A crystal with a formation energy of -0.50 eV/atom, within 0.10 eV/atom, was searched for among 13 crystals that contain titanium. To this end, the formation energy was computed with VASP 6.6.1, using r2SCAN, for one candidate at a time. The mean nearest-neighbour distance of each candidate, as known from earlier calculations, is listed in the following table.

\begin{tabular}{lr}
\hline
candidate & mean nearest-neighbour distance (Å) \\
\hline
NaTi2O4 (spinel) & 2.0335 \\
TiTaNb2Ru8 (R3m) & 2.6728 \\
ZrTiV4Si12 (P2) & 2.4944 \\
Hf4TiNbN6 (P3m1) & 2.2160 \\
TiVSiGe (Pmmm) & 2.5334 \\
Ti5MoC6 (C2/m) & 2.1580 \\
Zr2TiNbSi4 (Pm) & 2.5425 \\
Ti3V3Al2C4 (P-3m1) & 2.1688 \\
HfTi3Si8 (Amm2) & 2.4995 \\
Zr3TiS2O6 (Pm) & 2.0875 \\
TiSn3O8 (P3m1) & 1.8650 \\
Hf4Ti2CN5 (P-3m1) & 2.2102 \\
K2TiWO6 (P4/mmm) & 2.0818 \\
\hline
\end{tabular}

For crystals that contain titanium, earlier results indicate that the formation energy is mostly higher when the mean nearest-neighbour distance is larger. This relation was applied in selecting the candidates.

The search was started with Hf4Ti2CN5, giving -1.71 eV/atom. As the value was too low, HfTi3Si8 was taken next because of its larger mean nearest-neighbour distance of 2.4995 Å. A value of -0.54 eV/atom was obtained. This crystal matches the target of -0.50 eV/atom within the tolerance and was accordingly taken as the result of the search.